For Si5SnC6 (Cm), the question is which biaxial strain in the (001) plane gives a mean nearest-neighbour distance of 1.884 Å, with a tolerance of 0.002 Å. The runs use r2SCAN in VASP 6.6.1. Calculations are available only at -3.6, -2.4, -1.2 and 0 %.

The search begins at -3.6 %, which gives 1.870 Å.
The value found up to this point is too low. Stretching a crystal usually moves its atoms apart, so the search moves to -2.4 %, where the result is 1.880 Å.
The last step helped but fell short, so -1.2 %, further on, comes next. It yields 1.889 Å.
No available setting meets the target of 1.884 Å. Its value lies between the results for the neighbouring settings -2.4 % and -1.2 %, but both miss the tolerance. The nearest is -2.4 %, at 1.880 Å, and a linear interpolation places the target at about -1.9 %.